Which of 13 crystals that contain gallium reaches a band gap of 1.702 eV? A deviation of up to 0.100 eV is accepted. The candidates are calculated one after the other, using r2SCAN in the unnamed plane-wave code. Each crystal structure was first relaxed with PBEsol. The present values were calculated afterwards. The mean atomic mass is available for all candidates. The table shows it.

<table>
<tr><th>candidate</th><th>structure</th><th>mean atomic mass (u)</th></tr>
<tr><td>AlGaAg2As2I2</td><td>C2</td><td>90</td></tr>
<tr><td>ScGaN2</td><td>P3m1</td><td>36</td></tr>
<tr><td>Ti2Ga</td><td>P6_3/mmc</td><td>55</td></tr>
<tr><td>GdMgGa</td><td>P-62m</td><td>84</td></tr>
<tr><td>GaIn3N4</td><td>R3m</td><td>59</td></tr>
<tr><td>LuScGa2O6</td><td>Cm</td><td>46</td></tr>
<tr><td>AlGaIn2As4</td><td>Cm</td><td>78</td></tr>
<tr><td>AlGa4InAs2P4</td><td>Cm</td><td>58</td></tr>
<tr><td>GaInCu2Se4</td><td>I-4</td><td>78</td></tr>
<tr><td>Y2AlGaCo8</td><td>Cmmm</td><td>62</td></tr>
<tr><td>VGa2</td><td>P6/mmm</td><td>63</td></tr>
<tr><td>Al3Ga2InAs2P4</td><td>P1</td><td>51</td></tr>
<tr><td>GaInN2</td><td>Pmc2_1</td><td>53</td></tr>
</table>

The choice of candidates relies on earlier results for crystals that contain gallium. There, the band gap mostly falls as the mean atomic mass rises. Those with a higher mean atomic mass mostly have a smaller band gap. ScGaN2 is calculated first. It gives 2.683 eV. The value lies above the target. So the next candidate should have a higher mean atomic mass. GaInN2 is chosen, at 53 u. Its result is 0.862 eV. By a straight line through the last two points, the target needs a mean atomic mass of about 45 u. Of the remaining crystals, LuScGa2O6 is closest with 46 u. It yields 3.153 eV. The target should lie near a mean atomic mass of 50 u, by a straight line through the last two results. Al3Ga2InAs2P4 has 51 u, the nearest value left. The calculation gives 1.705 eV. This is the crystal looked for. The search concludes.